Finding the biaxial strain in the (100) plane at which AlGaIn2Sb4 (Pm) reaches a target volume per atom

The question: at which biaxial strain in the (100) plane does the volume per atom of AlGaIn2Sb4 (Pm) reach 31.325 Å³, within 0.040 Å³? We answer it with PET-OMAD-S calculations in UPET. Runs are possible only at -1.6, -0.8, 0, +0.8 and +1.6 %.

We start at 0 %. The result is 31.552 Å³.

So far the value is too high. Physics helps here: stretching a crystal usually gives it more volume. The next run therefore uses -0.8 % and gives 31.315 Å³.

The tolerance is met, and no further run is needed.

Between the runs, an interpolation puts exactly 31.325 Å³ at about -0.766 %.